Selecting from crystals that contain arsenic by minimum direct gap

We search 13 crystals that contain arsenic for a minimum direct gap of 0.8 eV, within 0.1 eV, calculating one candidate at a time with PBE in VASP.

We begin from the formation energies obtained in earlier calculations, shown for each candidate in the table that follows.

| candidate | structure | formation energy (eV/atom) |
|---|---|---|
| Cd2As2O7 | C2/m | −1.23 |
| Al8AsP7 | Pmm2 | −0.61 |
| CsLaAl2As2 | Pm | −0.50 |
| Ga4SbAsP2 | P-42m | −0.28 |
| Ba2TaAsS6 | R-3 | −1.15 |
| Al6BAs6P | Imm2 | −0.35 |
| Zn2As3I | C2/c | −0.25 |
| CsNaGeAs2 | Ima2 | −0.33 |
| Ga4In4As3P5 | P1 | −0.29 |
| Al4AsP3 | Cm | −0.59 |
| Al7InAs3P5 | Cm | −0.52 |
| Al3As2P | I-4m2 | −0.53 |
| Cs3As5O9 | P31m | −1.46 |

Within crystals that contain arsenic, those with a higher formation energy have in earlier results mostly shown a smaller minimum direct gap, so the formation energy serves as a guide when choosing among the candidates.

For the first candidate, Ga4SbAsP2, the calculation gives 0.2 eV. That is too low, so the next candidate should have a lower formation energy: Al4AsP3, with −0.59 eV/atom, which gives 1.7 eV. Drawing a straight line through the last two results, we expect the target near a formation energy of −0.40 eV/atom. The closest remaining candidate is Al6BAs6P (−0.35 eV/atom), which yields 1.0 eV. A linear estimate based on the last two results gives a formation energy of about −0.28 eV/atom, and Ga4In4As3P5, with −0.29 eV/atom, is closest among the remaining candidates. Its result is 0.3 eV. Since the result is below the target, we turn to a crystal with a lower formation energy, namely CsNaGeAs2 (−0.33 eV/atom). It gives 0.9 eV. This is the crystal we were looking for, so the search ends here after five runs.